For ZrTiSiGe (Pmmm), we look for the strain along [001] under uniaxial stress that gives a Fermi velocity of 3.784 ×10⁵ m/s within 0.020 ×10⁵ m/s, using PBEsol calculations in GPAW. Runs are possible only at 0, +1, +2 and +3 %, and the search therefore stays within this set.

Starting at +2 %, we find 3.639 ×10⁵ m/s. Too low. A single run gives no direction, so we add a run at +1 %, which yields 3.787 ×10⁵ m/s. That meets the tolerance, so no further run is needed. The runs bracket 3.784 ×10⁵ m/s, and interpolation places it at approximately +1.02 %.